### Adjusting share of Te replaced by Se to reach a target density for GaTlTe2 (I4/mcm)

This section describes a search for the share of Te replaced by Se at which the calculated density of GaTlTe2 (I4/mcm) equals 7.44 g/cm³ within 0.02 g/cm³. All runs used PBEsol as implemented in the unnamed plane-wave code. Runs are available at 0, 25, 50, 75 and 100 % and at no other settings.

The first run, at 75 %, gives 7.16 g/cm³. This is too low, and since a single run does not indicate which direction to take, a second run was performed at 25 %. It gives 7.34 g/cm³. This moves towards the target but does not reach it. Continuing in the same direction to 0 % yields 7.45 g/cm³. With the target of 7.44 g/cm³ now matched within the tolerance, the search ends after three runs.